Minimum direct gap among crystals that contain selenium

The search looked for a minimum direct gap of 1.60 eV, within 0.05 eV, among 13 crystals that contain selenium. Each candidate was calculated in turn in VASP at the r2SCAN level. Structural relaxation had been done beforehand with PBEsol. The following table gives the known mean atomic mass of each candidate.

| candidate | mean atomic mass (u) |
|---|---|
| BiSbSe3 (R3m) | 113.5 |
| Cd3Te2Se (P6_3mc) | 111.9 |
| GaSbSe3 (Cc) | 85.7 |
| MgPb2Se2S (Immm) | 104.8 |
| LiIn2AgSe4 (I-4) | 82.5 |
| AlGaIn2Se6 (Cm) | 80.0 |
| MgScSe2I (P2/m) | 70.8 |
| KLiTaNbSe6 (R3) | 79.4 |
| ZnCdSeS (Pmm2) | 72.2 |
| Cd3TeSe2 (Cmc2_1) | 103.8 |
| Sn4Se3S5 (Cm) | 72.7 |
| SbSe2 (C2/c) | 93.2 |
| Sr2TeSeO6 (Pm) | 47.8 |

The search was guided by a trend seen earlier for crystals that contain selenium: where the mean atomic mass was higher, the minimum direct gap was mostly smaller.

The search began with GaSbSe3, which gave 1.08 eV.

Too low. The search moved to a lower mean atomic mass and chose ZnCdSeS, at 72.2 u, which gave 1.52 eV.

A linear estimate from the last two results placed the target near a mean atomic mass of 69.7 u. The closest candidate left was MgScSe2I, with 70.8 u, which gave 1.63 eV.

The crystal therefore met the requirement, and the search stopped here.